## The pressure at which Ga6In2Se5S3 (P3m1) reaches a chosen density

At which pressure does the density of Ga6In2Se5S3 (P3m1) reach 4.89 g/cm³, within 0.01 g/cm³? To answer this I ran calculations with PBE+D3(BJ) in GPAW. The calculations can only be carried out at 0, 0.5, 1 and 1.5 GPa, so the answer is limited to these settings.

At 0 GPa, the first calculation gave 4.81 g/cm³. With the result too low, I relied on the fact that pressure raises the density. That points towards 0.5 GPa, which gave 4.89 g/cm³. With this result the target is met within the tolerance, after two runs.